TaCo6W (P4/mmm) and the biaxial strain in the (001) plane needed for a target mean nearest-neighbour distance

At which biaxial strain in the (001) plane does the mean nearest-neighbour distance of TaCo6W (P4/mmm) reach 2.496 Å, within 0.003 Å? Calculations with PBEsol in GPAW answer this. Only the settings -3.6, -2.4, -1.2 and 0 % are available for calculation.

The search opens at −3.6 % with a result of 2.438 Å. The current value is too low. It is known that stretching a crystal usually moves its atoms apart, so the search shifts to −1.2 % and finds 2.498 Å. With 2.498 Å at −1.2 %, the search reaches its goal of 2.496 Å after two runs. To reach precisely 2.496 Å, interpolation between the runs suggests a setting of about −1.28 %.